On the choice of strain along [001] under uniaxial stress for a specified density in Ge3N4 (Fd-3m)

The target is a density of 6.45 g/cm³ for Ge3N4 (Fd-3m), with a tolerance of 0.01 g/cm³. The strain along [001] under uniaxial stress is varied between runs, each calculated with PET-OMAD-S in UPET 0.3.1. At settings other than -1.5, 0, +1.5 and +3 %, no runs could be done.

Starting at 0 %, one obtains 6.54 g/cm³. It is known that stretching a crystal usually lowers its density. With the current value too high, the search therefore moves to +3 %, where the result is 6.45 g/cm³. This result is close enough to the target of 6.45 g/cm³, so the search stops here, after two runs in total.